This entry follows a search among 13 crystals of space group Pm-3m for a density of 4.6 g/cm³, to within 0.3 g/cm³. Each candidate was calculated in turn with LDA in VASP. The mean atomic mass of every candidate is already known and is listed below.

```
candidate  mean atomic mass (u)
Ti3AlC                     36.5
Hf                        178.5
Mg3SiO                     23.4
Ti                         47.9
TiO                        31.9
CaB6                       15.0
Br                         79.9
Nb                         92.9
Mg                         24.3
Ca3PbN                     68.3
Li                          6.9
La3AlAs                   103.7
S                          32.1
```

The choice is guided by earlier results for crystals of space group Pm-3m. In these, crystals with a higher mean atomic mass mostly also have a higher density.

Starting with S, the calculated density is 3.3 g/cm³. Too low, so we looked for a higher mean atomic mass. The choice is Ti, whose mean atomic mass is 47.9 u, and the result is 4.8 g/cm³. So this is the crystal we were after, and no further candidates need checking.